**Searching among crystals that contain chlorine for a given band gap**

Which of 14 crystals that contain chlorine has a band gap of 1.58 eV, within 0.20 eV? To find out, the band gap is calculated with LDA in GPAW for one candidate at a time.

For every candidate the formation energy is already known from earlier calculations. The table below collects these values.

| candidate | formation energy (eV/atom) |
|---|---|
| Cs2TeCl6 (Fm-3m) | −1.557 |
| Hg4ICl7 (Pm) | −0.713 |
| CsPbBr2Cl (P4/mmm) | −1.559 |
| Cs2Sn2Br3Cl3 (Cm) | −1.547 |
| NaTiAsCl (R3m) | −1.003 |
| CaClF (P4/nmm) | −3.472 |
| RbCuPb2Cl6 (P4/mmm) | −0.900 |
| Cs2SnCl6 (Fm-3m) | −1.762 |
| Cs2Ge2I2Br3Cl (P1) | −1.348 |
| K4IBrCl2 (P2/m) | −2.001 |
| TiClF3 (cubic perovskite) | −2.631 |
| K2BrCl (R-3m) | −2.071 |
| Au2Cl3 (R-3c) | −0.170 |
| Na3ICl2 (P-6m2) | −1.760 |

Among crystals that contain chlorine, a higher formation energy has mostly gone together with a smaller band gap in earlier results, and the search makes use of this.

We begin with CaClF, which gives 5.33 eV.

Being too high, the value points to a higher formation energy. Accordingly, Na3ICl2 (−1.760 eV/atom) is calculated next, giving 2.30 eV.

Drawing a straight line through the last two points, one expects the target at a formation energy of roughly −1.353 eV/atom. The nearest remaining crystal is Cs2Ge2I2Br3Cl, with −1.348 eV/atom, which yields 0.19 eV.

A linear estimate from the two latest results places the target near a formation energy of −1.619 eV/atom. Among the remaining candidates, CsPbBr2Cl (−1.559 eV/atom) is closest, and its result is 1.14 eV.

In this case the search yields no crystal that meets the requirement. According to the calculations and the rule that directed the choice of candidates, the formation energy sought lies between −1.760 eV/atom and −1.559 eV/atom. None of the untried crystals has a value there. The closest of the results, 1.14 eV, was obtained for CsPbBr2Cl in the course of four runs.